Which of these 10 crystals of space group P-3m1 has a maximum zone-centre phonon frequency without LO shift of 745.99 cm⁻¹, within 10.00 cm⁻¹? We calculate the maximum zone-centre phonon frequency without LO shift one candidate at a time, using r2SCAN+rVV10 in the unnamed code. The candidates and their mean nearest-neighbour distance, as found in earlier calculations, are as follows.

| candidate | mean nearest-neighbour distance (Å) |
|---|---|
| Sc4GeTe7 | 2.882 |
| GaInCu2O4 | 1.897 |
| Zr2Hf3Se10 | 2.678 |
| NbSn3S8 | 2.525 |
| Ba2Bi2Te5 | 3.244 |
| Ge2As2Te5 | 2.886 |
| GeSb4Te7 | 3.006 |
| Sr2Bi2Te5 | 3.168 |
| W2SeS3 | 2.429 |
| NbPt3S8 | 2.404 |

The choice follows a trend seen in earlier results. For crystals of space group P-3m1, those with a larger mean nearest-neighbour distance mostly have a lower maximum zone-centre phonon frequency without LO shift.

Ba2Bi2Te5 is calculated first and gives 108.90 cm⁻¹. Below target. Next candidate: GaInCu2O4, whose mean nearest-neighbour distance is smaller at 1.897 Å. Result: 747.85 cm⁻¹. This is the crystal in question, and the search is done.